Target: a change in volume per atom of 0.916 %, within 0.040 %. Candidates: 11 niobium-doped crystals that contain silicon. Method: PET-OMAD-S in UPET, one crystal per run. The distances to the site's neighbours of the candidates, known from earlier calculations, are as follows:

| candidate | crystal structure | defect | mean distance to neighbours (Å) |
|---|---|---|---|
| TaWSi4 | Cmmm | Nb-doped, cell of 36 atoms | 2.64 |
| Ti5Si3 | P6_3/mcm | Nb-doped, cell of 32 atoms | 2.62 |
| VCoSi | I-4m2 | Nb-doped, −1% biaxial strain in the (001) plane, cell of 24 atoms | 2.37 |
| ZrTiSi4 | F222 | Nb-doped, cell of 36 atoms | 2.69 |
| TiCoSi | P-62m | Nb-doped, cell of 27 atoms | 2.81 |
| WMoSi4 | P2 | Nb-doped, cell of 36 atoms | 2.63 |
| ZrTi3Si4 | Pm | Nb-doped, cell of 32 atoms | 2.63 |
| TiNiSi2 | Pmmm | Nb-doped, cell of 32 atoms | 2.64 |
| V5SiB2 | I4/mcm | Nb-doped, cell of 32 atoms | 2.31 |
| HfTi3Be4Si4 | P2/m | Nb-doped, cell of 24 atoms | 2.67 |
| TiSi2 | Cmcm | Nb-doped, cell of 30 atoms | 2.67 |

Among niobium-doped crystals that contain silicon, a larger distance to the site's neighbours has mostly gone with a smaller change in volume per atom in earlier results, and this guides which candidate to try next.

The calculation for Nb-doped TiSi2, our first candidate, returns 0.545 %. The result falls short, so we pick Nb-doped Ti5Si3, with a smaller distance to the site's neighbours of 2.62 Å. Its result is 0.550 %. That is below the target, so the next candidate should have a smaller distance to the site's neighbours: Nb-doped VCoSi, whose distance to the site's neighbours is 2.37 Å. It gives 0.918 %. This crystal meets the target of 0.916 % within the tolerance, so it is the one we were looking for, found after three runs.